Target uniaxial stress for ThZrTiO6 (Cm): search over the strain along [100] under uniaxial stress

This page records a search for the strain along [100] under uniaxial stress that gives ThZrTiO6 (Cm) a uniaxial stress of 1.16 GPa, within 0.20 GPa. All runs were made with r2SCAN+rVV10 in the unnamed code. The runs are restricted to -1.6, -0.8, +0.8 and +1.6 %.

A starting run at +1.6 % yields 2.56 GPa.

Because more stretching needs more tensile stress, a value that is too high indicates on which side the next setting should lie. The setting -0.8 % was taken and yielded -1.17 GPa.

The last two runs are joined by a straight line, which meets the target at about +0.70 %. The nearest setting, +0.8 %, gives 1.28 GPa.

The target of 1.16 GPa is reached within the tolerance. No further settings were tried.